We search 10 crystals that contain tantalum for one with a density of 8.35 g/cm³, within 0.30 g/cm³. Each candidate is calculated separately with vdW-DF3-opt2 in Quantum ESPRESSO 7.5.

For all candidates, the mean atomic mass is known in advance:

| candidate | structure | mean atomic mass (u) |
|---|---|---|
| Ti3TaCu2 | P4/mmm | 75 |
| TiTaNb2C4 | P3m1 | 58 |
| Ti6TaCu4Mo | I4/mmm | 68 |
| TaV | P4/nmm | 116 |
| ZrTa2MoSi2 | Fmm2 | 101 |
| TaB2 | I4_1/amd | 68 |
| Ta3Mo2 | R-3m | 147 |
| TaNi6Si4 | P-6m2 | 59 |
| TaV | P4/mmm | 116 |
| Ta3C2 | P-3m1 | 113 |

Among crystals that contain tantalum, mean atomic mass and density mostly rise together: a higher mean atomic mass tends to mean a higher density. This guides our choice.

We calculate Ta3Mo2 first and get 14.56 g/cm³. The value is above the target. We move to a lower mean atomic mass and try Ti6TaCu4Mo (68 u), which gives 7.61 g/cm³. A straight line through the last two results puts the target at a mean atomic mass of about 76 u. Of the remaining crystals, Ti3TaCu2 comes nearest (75 u). It gives 8.27 g/cm³. This is the crystal we wanted. We stop here.